At which pressure does Ti2FeS4 (spinel) have a lattice parameter a of 9.70 Å? Tolerance 0.01 Å. Runs use PBEsol in GPAW. We can compute at 0, 2, 4 and 6 GPa and at no other settings.

First calculation at 0 GPa gives 9.87 Å. Value too high at this point. Pressure usually shortens the lattice parameters, so we try 4 GPa next. The run gives 9.76 Å. By a straight line through the last two points, the target lies at about 6.2 GPa. The run at 6 GPa, the closest setting available, gives 9.70 Å. This is within the tolerance of the target. The search ends.